### Finding the biaxial strain in the (001) plane that gives Sr2TaFeO6 (P4/mmm) a target volume per atom

Search for Sr2TaFeO6 (P4/mmm): at what biaxial strain in the (001) plane is the volume per atom equal to 12.77 Å³, within 0.02 Å³? Each run is a PBEsol calculation in Quantum ESPRESSO. Runs are available only at 0, +1, +2 and +3 %.

First run: +1 %, giving 12.45 Å³.

The value so far is too low. Since stretching a crystal usually gives it more volume, the next setting is +3 %. It gives 12.77 Å³.

This is within the tolerance. The search ends.